Finding a target volume per atom among crystals that contain phosphorus

Goal: a volume per atom of 15.703 Å³, to within 0.400 Å³. The candidates are 10 crystals that contain phosphorus. MACE-MPA-0 calculations in MACE are run for one at a time. The mean atomic mass of each candidate is already known:

```
candidate,mean atomic mass (u)
AlGa3InBP6 (P1),45.6
Sr2ZrHfP4 (Imma),71.1
Al2In2As3P (R3m),67.4
GaTlAsP (I-4m2),95.0
ZnSnAsP (P-4),72.5
Al4In2As3P3 (Cm),54.6
ScP (rock salt),38.0
MgInPO5 (P2_1/c),31.3
Ga6Sb3AsP2 (P31m),76.7
AlGaBP3 (P3m1),33.4
```

Earlier results for crystals that contain phosphorus show a trend. Those with a higher mean atomic mass mostly have a larger volume per atom. This guides the choice.

The first candidate is Al2In2As3P. Its volume per atom comes out at 25.513 Å³. The value is above the target. Next is MgInPO5, with a lower mean atomic mass of 31.3 u. It gives 13.334 Å³. By a straight line through the last two points, the target needs a mean atomic mass near 38.3 u. ScP is closest, at 38.0 u, and gives 18.744 Å³. Linear estimate: mean atomic mass near 34.2 u. Of the remaining crystals, AlGaBP3 is closest (33.4 u). The calculation gives 17.744 Å³. After four runs, no match has turned up. The guiding rule, together with these results, places the wanted mean atomic mass between 31.3 u and 33.4 u. No candidate left to try lies inside that window. Of all the crystals computed, AlGaBP3 came nearest, with 17.744 Å³.